At which pressure does the lattice parameter c of TaRuS4 (P2_1/c) reach 5.7979 Å, within 0.0090 Å? This is answered with r2SCAN calculations in VASP 6.6.1. Only the following settings can be run: 0, 5, 10 and 15 GPa.

A first calculation at 0 GPa gives 5.8646 Å. The value so far is too high. Since pressure usually shortens the lattice parameters, the next setting should lie on the side that corrects this, so the next run uses 10 GPa. It gives 5.7362 Å.

The linear estimate from the last two runs is about 5.2 GPa. The nearest setting that can be used is 5 GPa. It gives 5.7961 Å. With this, the target 5.7979 Å is met within the tolerance. The search is complete.